For W4MoN5 (Cm), the density should come to 14.91 g/cm³, within 0.02 g/cm³. Calculations with r2SCAN in VASP determine the pressure needed. Calculations are available only at the following settings: 0, 4, 8 and 12 GPa.

The search begins at 4 GPa, with a result of 14.77 g/cm³. So far the result is too low. It is known that pressure raises the density. The search therefore continues with 12 GPa and obtains 15.05 g/cm³. The last two runs, joined by a straight line, point to about 8.0 GPa. The run at 8 GPa, the nearest setting, gives 14.91 g/cm³. The result is close enough to the target of 14.91 g/cm³, and the search stops here.